This search looks for the pressure that gives Ir (fcc) a Fermi velocity of 8.317 ×10⁵ m/s ± 0.010 ×10⁵ m/s. The runs are made with r2SCAN in the unnamed plane-wave code. Results can be obtained at 0, 2.5, 5 and 10 GPa only.

The search begins at 0 GPa, which gives 8.174 ×10⁵ m/s. At the extreme setting of the first run, the value is too low. This leaves settings on one side only. The search moves to 2.5 GPa. It gives 8.248 ×10⁵ m/s.

By a straight line through the last two results, the target lies at about 4.8 GPa. The nearest setting available is 5 GPa. There the result is 8.320 ×10⁵ m/s. The result is close enough to the target. No further runs are needed.